Among 12 crystals of three elements, I wanted to find one with a mean nearest-neighbour distance of 2.760 Å, allowing 0.030 Å. Rather than calculating all of them, I computed the mean nearest-neighbour distance with PET-OMAD-S in UPET for one candidate after another. The table below gives the mean atomic mass of every candidate, which was known before the search began.

<table>
<tr><th>candidate</th><th>structure</th><th>mean atomic mass (u)</th></tr>
<tr><td>NaBiS2</td><td>P4/mmm</td><td>74.0</td></tr>
<tr><td>NiSi3P4</td><td>I-42m</td><td>33.4</td></tr>
<tr><td>Hg4Te3Se</td><td>P-4m2</td><td>158.0</td></tr>
<tr><td>Al3PN2</td><td>I-4m2</td><td>23.3</td></tr>
<tr><td>Ga4AsP3</td><td>R3m</td><td>55.8</td></tr>
<tr><td>KHgBr3</td><td>cubic perovskite</td><td>95.9</td></tr>
<tr><td>ZrNb7N8</td><td>Cmmm</td><td>53.4</td></tr>
<tr><td>BaZrN2</td><td>P4/nmm</td><td>64.1</td></tr>
<tr><td>Li6H5F</td><td>C2/m</td><td>5.5</td></tr>
<tr><td>NbV2As</td><td>Ama2</td><td>67.4</td></tr>
<tr><td>Au2SnBi</td><td>P-6m2</td><td>180.4</td></tr>
<tr><td>NiPt2Ru</td><td>P4/mmm</td><td>137.5</td></tr>
</table>

Earlier results for crystals of three elements show that those with a higher mean atomic mass mostly have a larger mean nearest-neighbour distance. I use this to guide the choice of the next candidate.

The search starts with Ga4AsP3. Its mean nearest-neighbour distance is 2.362 Å. The result is below the target. Moving to a higher mean atomic mass, I took NiPt2Ru, at 137.5 u, which gives 2.668 Å. A linear estimate from the last two results places the target near a mean atomic mass of 162.1 u. The closest remaining candidate is Hg4Te3Se (158.0 u), which gives 2.767 Å. This crystal is the one sought, and three runs were enough to find it.